Screening crystals that contain sulfur by band gap

We searched 11 crystals that contain sulfur for one with a band gap of 2.5 eV, within 0.1 eV, computing the band gap of each candidate in turn with LDA in the unnamed plane-wave code. The mean atomic mass, already known for every candidate, is listed below.

```
candidate     structure  mean atomic mass (u)
Na2S       antifluorite                 26.01
Cs2S               Pnma                 99.29
WS2            P6_3/mmc                 82.65
PbS                Cmcm                119.63
PbS           rock salt                119.63
WS2               P-3m1                 82.65
SnS           rock salt                 75.38
LiZnPS4             I-4                 33.08
KCSN               Pbcm                 24.29
Sn2S3              Pnma                 66.72
Pb2TeS               Cm                143.51
```

Since crystals that contain sulfur with a higher mean atomic mass have mostly shown a smaller band gap in earlier results, the candidates are chosen with this in mind. We started with WS2 (P6_3/mmc), which gives 0.8 eV. This is too low, so we turned to a crystal with a lower mean atomic mass: KCSN, whose mean atomic mass is 24.29 u, gives 3.7 eV. The result exceeds the target, so the next choice was Sn2S3, with its higher mean atomic mass of 66.72 u. It gives 0.3 eV. A straight line through the last two results puts the target at a mean atomic mass of about 39.27 u. Of the remaining candidates, LiZnPS4 (33.08 u) comes nearest, and it gives 2.6 eV. This lies within the tolerance around the target of 2.5 eV, so this crystal is the one sought, found after four runs.